Using r2SCAN in the unnamed code, I calculate the maximum zone-centre phonon frequency without LO shift of one candidate at a time, looking among 15 crystals of four elements for a value of 503.81 cm⁻¹ within 20.00 cm⁻¹. Known volumes per atom from earlier calculations, one per candidate:

```
candidate           volume per atom (Å³)
BaMgTi2O6 (R3m)                     12.5
Ti2AlCuO6 (R3)                       9.8
GaInAs2N4 (P3m1)                    13.8
MgPb2TeO6 (Fm-3m)                   12.7
AlGaIn4N6 (P3m1)                    14.0
BaNa2SiSe4 (I-42m)                  28.1
LiIn2TlC2 (P-6m2)                   18.3
Ba2ZrNbO6 (Fm-3m)                   14.3
Na2CuPS4 (I-4)                      20.9
Al7Sb2As4P (R3m)                    24.3
Li2CuPS4 (I-4)                      18.6
YNbCd2O6 (Fm-3m)                    14.0
Zn3TeSeS (P3m1)                     23.5
Sr2SiGeN4 (I-4)                     13.7
Ba2ScTaO6 (P4/mmm)                  14.0
```

Among crystals of four elements, a larger volume per atom has mostly gone with a lower maximum zone-centre phonon frequency without LO shift in earlier results. This guides which candidate I try next.

The search begins with BaNa2SiSe4, with a maximum zone-centre phonon frequency without LO shift of 406.97 cm⁻¹. The result is below the target. Next is Al7Sb2As4P, whose volume per atom is smaller at 24.3 Å³. It gives 437.51 cm⁻¹. Fitting a straight line to the last two results gives a volume per atom of about 16.1 Å³. The nearest candidate left is Ba2ZrNbO6, at 14.3 Å³, which gives 745.53 cm⁻¹. Drawing a straight line through the last two points, I expect the target at a volume per atom of roughly 22.1 Å³. I pick Na2CuPS4 (20.9 Å³) and get 514.44 cm⁻¹. This is the crystal I was looking for, so the search ends here.